The volume per atom of RuWN (P4/nmm) as a function of strain along [100] under uniaxial stress

The aim was to find the strain along [100] under uniaxial stress at which the volume per atom of RuWN (P4/nmm) came to 11.323 Å³, within 0.010 Å³. The runs used PBEsol in the unnamed plane-wave code. Only a fixed set of settings was available for the simulations: -2.4, -1.2, 0, +1.2 and +2.4 %.

A first calculation at 0 % yielded 11.347 Å³.

With the current value too high, the search drew on a basic fact: stretching a crystal usually gives it more volume. Following it, the next run was made at -1.2 % and gave 11.290 Å³.

Although 11.323 Å³ fell between the values for -1.2 % and 0 %, neither was within the tolerance, and no setting lay between them. 0 % was the closer, giving 11.347 Å³. A straight-line estimate between the pair placed the target at about -0.5 %.